This experiment determines, with PET-OMat-S in UPET 0.3.1, the share of Al replaced by Sc at which GaAl3N4 (Pm) has a formation energy within 0.0100 eV/atom of -1.4246 eV/atom. Only the settings 0, 33.3, 66.7 and 100 % are available for the calculations.

An initial run at 0 % returns -1.2256 eV/atom. The first run used an end setting of the range and its result was too high, so only settings on one side remain. The next is 33.3 %, which gives -1.2304 eV/atom. The change was in the right sense but too small. A run further along, at 66.7 %, yields -1.2971 eV/atom. Not far enough yet. The next setting, 100 %, lies further in the same direction and returns -1.4261 eV/atom. That lies within the tolerance, and no further runs are needed. Interpolation between runs: exactly -1.4246 eV/atom at about 99.6 %.